MnZnS2 (Cm) with the biaxial strain in the (010) plane varied to match a required density

We wanted to find the biaxial strain in the (010) plane at which the density of MnZnS2 (Cm) came to 3.855 g/cm³, within 0.006 g/cm³, and answered this with PBEsol calculations in VASP. Only -1.5, -0.75, 0, +0.75 and +1.5 % were open to calculation, so the answer had to be chosen from among these values.

A first run was made at 0 %. It gave 3.922 g/cm³.

Given a value that was too high, and given that stretching a crystal usually lowers its density, the search moved to +1.5 %. The calculation returned 3.858 g/cm³.

The result was close enough to 3.855 g/cm³, within the tolerance, and the search stopped here.